How the biaxial strain in the (0001) plane can be chosen to give HfTi4CN4 (R3m) a set mean nearest-neighbour distance

We now ask at which biaxial strain in the (0001) plane the mean nearest-neighbour distance of HfTi4CN4 (R3m) reaches 2.0997 Å, to within 0.0010 Å, and we answer this with calculations using LDA in VASP. In answering this, we are restricted to the settings at which a run can be made, namely -2.25, -1.5, -0.75 and 0 %.

The search opens with a run at 0 %, which gives 2.1197 Å. So far the result is too high. Physics tells us that stretching a crystal usually moves its atoms apart, and following that hint we move to -1.5 %, where the value comes out at 2.1061 Å. The straight line through the two most recent runs crosses the target at about -2.21 %. Taking the closest available setting, -2.25 %, we find 2.0993 Å. This meets the target of 2.0997 Å within the tolerance, which brings the search to an end.